The task: find among 10 films that contain aluminium one whose electron affinity is 3.894 eV, within 0.050 eV. I worked through the candidates one at a time with rev-vdW-DF2 in CP2K 2026.2. I used crystal structures that had already been relaxed with r2SCAN. Earlier calculations already give the band gap of each candidate, and I have collected them in the table below.

| candidate | crystal structure | film | band gap (eV) |
|---|---|---|---|
| AlBN2(11-20) | R3m | 4.3 Å | 1.12 |
| AlGa3PN3(010) | Cm | 6.7 Å | 1.55 |
| GaAlN2(010) | Cm | 4.7 Å | 1.57 |
| Al4GaSb5(010) | Imm2 | 10.9 Å | 0.62 |
| AlInO3(10-10) | P6_3/mmc | 8.5 Å | 1.33 |
| AlAs(10-10) | wurtzite | 6.9 Å | 1.69 |
| Sc3AlN4(11-20) | R-3m | 6.2 Å | 1.15 |
| ScAl5N6(010) | C2/m | 8.8 Å | 0.82 |
| AlInTl2Se4(100) | I-42m | 12.0 Å | 0.85 |
| Al2GaAsP2(010) | Imm2 | 5.9 Å | 0.43 |

Earlier results for films that contain aluminium show that those with a larger band gap mostly have a smaller electron affinity, and I used this to guide my choice. I began with GaAlN2(010) and got 4.012 eV. The result is above the target, so I picked AlAs(10-10), whose band gap is larger at 1.69 eV. It gives 3.899 eV. This is the crystal I was looking for, and the search ends after two runs.